Among 11 crystals of three elements, one with a cohesive energy of 2.7 eV/atom is sought. The tolerance is 0.2 eV/atom. Candidates are calculated one after the other with r2SCAN+rVV10 in the unnamed code.

Each candidate's mean atomic mass is given in the following table.

```
candidate               mean atomic mass (u)
CsGeBr3 (Pm-3m)                        89.05
TiSeS (P3m1)                           52.97
WSeS (P-3m1)                           98.29
GeSb2Te4 (R-3m)                       118.08
Ge2Sb2Te5 (Cm)                        114.09
LiInTe2 (chalcopyrite)                 94.24
MoSeS (P-3m1)                          68.99
ZnSnN2 (Pna2_1)                        53.03
ScOF (P2_1/c)                          26.65
SnSeS (P3m1)                           76.58
HfSiO4 (I4_1/amd)                      45.10
```

Earlier results for crystals of three elements show a trend. Those with a higher mean atomic mass mostly have a lower cohesive energy. This guides the choice. The rule applies only to crystals of three elements.

A first calculation for CsGeBr3 gives 3.1 eV/atom.

That is too high. The next candidate has a higher mean atomic mass. It is WSeS, with a mean atomic mass of 98.29 u. It gives 5.5 eV/atom.

The value for WSeS lies further off than before. Other things besides the mean atomic mass matter. The search proceeds. Since the value lies above the target, the search picks GeSb2Te4, whose mean atomic mass of 118.08 u is higher. It gives 2.8 eV/atom.

Result for GeSb2Te4: 2.8 eV/atom. It meets the target. The search needed three runs.